### A crystal with a chosen change in volume per atom, picked from oxygen-doped crystals that contain nitrogen

Search over 12 oxygen-doped crystals that contain nitrogen for a change in volume per atom of 1.84 %, within 0.07 %. Method: r2SCAN. Program: VASP 6.6.1. One candidate per run.

From earlier calculations, the candidates have the following values of distance to the site's neighbours.

<table>
<tr><th>candidate</th><th>crystal structure</th><th>defect</th><th>mean distance to neighbours (Å)</th></tr>
<tr><td>HfTiN2</td><td>P4/mmm</td><td>O-doped, cell of 32 atoms</td><td>2.2836</td></tr>
<tr><td>GaIn3N4</td><td>P3m1</td><td>O-doped, cell of 32 atoms</td><td>2.2037</td></tr>
<tr><td>Hf2Ti2CN3</td><td>P4/mmm</td><td>O-doped, cell of 32 atoms</td><td>2.3216</td></tr>
<tr><td>InN</td><td>zinc blende</td><td>O-doped, cell of 32 atoms</td><td>2.2371</td></tr>
<tr><td>TiN</td><td>NiAs type</td><td>O-doped, cell of 36 atoms</td><td>2.1659</td></tr>
<tr><td>Ti8CN3</td><td>P-4m2</td><td>O-doped, cell of 24 atoms</td><td>2.0978</td></tr>
<tr><td>TaNb3N4</td><td>Cm</td><td>O-doped, cell of 24 atoms</td><td>2.2516</td></tr>
<tr><td>AlGa5P3N3</td><td>P3m1</td><td>O-doped, cell of 48 atoms</td><td>2.1506</td></tr>
<tr><td>Zr2HfTiN2</td><td>Amm2</td><td>O-doped, cell of 24 atoms</td><td>2.2206</td></tr>
<tr><td>ScGa5N6</td><td>R3</td><td>O-doped, cell of 24 atoms</td><td>2.0423</td></tr>
<tr><td>AlGa3P2N2</td><td>P3m1</td><td>O-doped, cell of 32 atoms</td><td>2.1424</td></tr>
<tr><td>YN</td><td>rock salt</td><td>O-doped, cell of 32 atoms</td><td>2.4797</td></tr>
</table>

For oxygen-doped crystals that contain nitrogen, earlier results indicate that the change in volume per atom is mostly smaller where the distance to the site's neighbours is larger. The search uses this to decide which candidate to try.

1. Run 1 is O-doped HfTiN2. Its change in volume per atom comes out as 0.14 %.
2. Below the target. A smaller distance to the site's neighbours is needed, so O-doped ScGa5N6 comes next, with 2.0423 Å. Its result is 1.79 %.

This crystal meets the target. Done.